Among 14 crystals that contain aluminium, one is sought whose minimum direct gap lies within 0.1 eV of 1.7 eV. Each candidate is calculated in turn with PBEsol in VASP. The candidates and their volume per atom, as obtained in earlier calculations, are set out below.

| candidate | structure | volume per atom (Å³) |
|---|---|---|
| ScAl4Ga3N8 | Pm | 11.2 |
| AlInS3 | R32 | 19.5 |
| AlGaCu2S4 | I-42m | 18.2 |
| AlIn2P3 | Imm2 | 23.6 |
| Al2GaInN4 | I-42m | 11.8 |
| Al5BiP4 | I-4 | 22.2 |
| Al2InSb2As | P3m1 | 28.9 |
| Sc2AlInN4 | P-4m2 | 13.5 |
| ScAlGaInAs4 | Pm | 25.4 |
| La5AlO9 | R3 | 15.5 |
| ScZn2Al3O8 | R-3m | 10.0 |
| RbAlSiO4 | P6_3 | 15.1 |
| AlCd2AgTe4 | I-42m | 32.0 |
| AlInCdTe4 | I-4 | 32.9 |

The choice is guided by earlier results for crystals that contain aluminium: in most of them, a larger volume per atom is accompanied by a smaller minimum direct gap.

The first candidate is AlInCdTe4, and its minimum direct gap comes out at 1.2 eV.

This is too low, so a crystal with a smaller volume per atom is taken next: Al2InSb2As, with 28.9 Å³. It gives 0.2 eV.

Al2InSb2As does not follow the working rule: its result lies further from the target. The volume per atom cannot be the whole story, so the search proceeds. Since the value lies below the target, AlInS3 is chosen for its smaller volume per atom of 19.5 Å³. Its result is 1.7 eV.

That identifies the crystal in question, and the search stops here.